Using UPET with PET-MAD-S 1.6, we search for the pressure at which the mean nearest-neighbour distance of BaSrZr2S6 (P-6m2) equals 2.7297 Å within 0.0010 Å. Calculations are possible at 0, 0.5, 1 and 2 GPa, but not at any setting in between.

A first run at 2 GPa yields 2.7084 Å. At this stage the value is too low. We know that pressure usually brings the atoms closer together, so we move to 1 GPa and obtain 2.7187 Å.

A linear estimate from the last two runs puts the target at about -0.07 GPa. The nearest setting we can use is 0 GPa, giving 2.7294 Å. As this falls within the tolerance, we stop the search, having made three runs in total.